Which of the crystals of three elements has the wanted band gap

Calculations with mBJ in VASP 6.6.1 are used, one candidate at a time, to find which of 11 crystals of three elements reaches a band gap of 5.21 eV, allowing 0.20 eV. The crystal structures used here had been relaxed beforehand with r2SCAN.

The candidates are listed below together with their known mean atomic mass.

```
candidate         mean atomic mass (u)
TiSi2O6 (C2)                      22.2
TaNb3P4 (C2)                      72.9
Al3As2P (Cmc2_1)                  43.6
Al3InN4 (Cm)                      31.5
Zn4CdS5 (P3m1)                    53.4
LaNbO4 (Cmmm)                     49.3
Cs3TaO8 (I-42m)                   59.0
Si10GeSn (Pm)                     39.3
WPb3O6 (Fm-3m)                    90.1
Ca3ZnSe4 (Pm-3m)                  62.7
Al4Sb3As (Pmm2)                   68.5
```

Earlier results for crystals of three elements point to a tendency for the band gap to be smaller when the mean atomic mass is higher, and the search makes use of this.

The calculation for Ca3ZnSe4, the first candidate, yields a band gap of 0.46 eV.

That is too low, so a crystal with a lower mean atomic mass is chosen next: TiSi2O6, whose mean atomic mass is 22.2 u. It gives 5.09 eV.

The result lies within the allowed deviation from the target, and this crystal ends the search.